Using PET-OMAD-S in UPET 0.3.1, we look for the biaxial strain in the (001) plane that gives YScSi2O7 (C2) a volume per atom of 12.06 Å³, within 0.01 Å³. For this question the available settings are -1, -0.5, 0, +0.5 and +1 %, and the answer must be drawn from among them.

At 0 %, the starting point, the result is 12.11 Å³.

It helps here to recall that stretching a crystal usually gives it more volume. The value obtained so far is too high, so the next run uses -1 %, on the side this indicates, and yields 12.00 Å³.

Drawing a straight line through the last two results, we expect the target at about -0.45 %. The closest setting we can use is -0.5 %. It gives 12.06 Å³.

This lies within the tolerance of the target, so the search ends after three runs.